To find out which share of Sn replaced by Sb gives SiGe5Sn4 (Imm2) a lattice parameter a of 4.2555 Å, within 0.0030 Å, we carry out a series of PET-MAD-S 1.6 calculations in UPET. Calculations are available only at the following settings: 0, 5, 12.5 and 25 %.

At 5 %, the first run gives 4.2474 Å. The value is below the target, but a single run does not show the direction, so we try 25 % next and obtain 4.2997 Å. Since the results at 5 % and 25 % bracket the target, the next run is at 12.5 %, in between, and it yields 4.2607 Å. No available setting reaches the target of 4.2555 Å within the tolerance. The neighbouring settings 5 % and 12.5 % give results on either side of the target, but both fall outside it. The closest is 12.5 %, with 4.2607 Å. A straight line between the two results would reach the target at about 9.6 %.